Strain along [010] under uniaxial stress required for a target band gap in TiWO5 (Pmn2_1)

At which strain along [010] under uniaxial stress does TiWO5 (Pmn2_1) have a band gap of 0.6 eV, within 0.1 eV? This is determined with PBEsol calculations in SIESTA 5.4.2. All structures had been relaxed with PBE before these calculations. Only the following settings are available for runs: -2, -1, 0, +1 and +2 %.

Run 1 is at 0 %: 1.1 eV. The result exceeds the target. A second run at +1 %, to find the direction, gives 1.2 eV. Moving to the other side, a run at -1 % yields 0.9 eV. A straight-line estimate gives about -3.0 %. The nearest setting, -2 %, yields 0.7 eV. This is close enough to 0.6 eV. The search is complete.